Finding a match for a specified Debye temperature among elemental crystals

To find a crystal among 13 elemental crystals whose Debye temperature equals 344 K within 9 K, we calculated the Debye temperature candidate by candidate using EAM in LAMMPS. The following table gives, for each candidate, the mean nearest-neighbour distance known from earlier calculations.

| candidate | mean nearest-neighbour distance (Å) |
|---|---|
| Pb (fcc) | 3.500 |
| Pt (R-3m) | 2.770 |
| Mg (P6_3/mmc) | 3.178 |
| Mo (bcc) | 2.728 |
| Co (fcc) | 2.509 |
| Re (hcp) | 2.740 |
| Mg (C2/m) | 3.177 |
| Au (hcp) | 2.876 |
| Au (P6_3/mmc) | 2.880 |
| Cu (fcc) | 2.556 |
| Zr (fcc) | 3.204 |
| Re (fcc) | 2.755 |
| W (bcc) | 2.741 |

Earlier results for elemental crystals show that those with a larger mean nearest-neighbour distance mostly have a lower Debye temperature, and this trend guided the choice among the candidates.

The first candidate, Pt, gives a Debye temperature of 169 K. This is below the target, so we turned to a crystal with a smaller mean nearest-neighbour distance, namely Co (2.509 Å), which gives 391 K. A straight line through the last two results puts the target at a mean nearest-neighbour distance of about 2.564 Å. Of those left, Cu comes nearest (2.556 Å), and it gives 340 K. Its value matches the target of 344 K within the tolerance, so this is the crystal that was sought.